Among 9 crystals of space group Pm that contain chlorine, we want one whose minimum direct gap is 2.682 eV, within 0.040 eV. The minimum direct gap is calculated for each candidate in turn, with PBEsol in GPAW 26.7.0.

The table gives the mean atomic mass of each candidate, which is known in advance.

| candidate | mean atomic mass (u) |
|---|---|
| BaSnC2S2N2Cl2 | 44.31 |
| Sc2Br3Cl3 | 54.50 |
| Y2Br3Cl3 | 65.48 |
| BaPbC2S2N2Cl2 | 53.16 |
| Ca2Br3Cl | 59.22 |
| Cs2GeSnCl6 | 66.99 |
| BaCdC2S2N2Cl2 | 43.68 |
| CsRbGe2Cl6 | 57.63 |
| K2GeSnCl6 | 48.22 |

Among crystals of space group Pm that contain chlorine, those with a higher mean atomic mass mostly have a larger minimum direct gap as well, judging by earlier results. That shapes which candidate we try.

First up is Y2Br3Cl3, with a minimum direct gap of 3.250 eV. The result is above target, so a lower mean atomic mass is called for. CsRbGe2Cl6 has 57.63 u and comes out at 3.600 eV. The result for CsRbGe2Cl6 goes the opposite way from what the rule of thumb suggests. Clearly more than mean atomic mass is at play here. We keep going. Since the value is too high, we try BaSnC2S2N2Cl2, which has a lower mean atomic mass of 44.31 u. Result: 2.709 eV. The search is done, since this crystal is the match. Total: three runs.